The aim is to find the biaxial strain in the (001) plane at which the in-plane stress of Ge2CO6 (C2) reaches 0.8 GPa, to within 0.2 GPa. This is determined from calculations with PBEsol in Quantum ESPRESSO. Calculations are available only at -1.6, -0.8, +0.8 and +1.6 %.

The search begins at +1.6 %, which gives 1.8 GPa. At this stage the result is too high. It is known that more stretching needs more tensile stress, so the search moved to −0.8 %, which gave −0.9 GPa. A linear estimate from the last two runs puts the target at roughly +0.71 %. The closest setting available is +0.8 %, and it gives 0.9 GPa. That is close enough to the target of 0.8 GPa, and the search stops after three runs.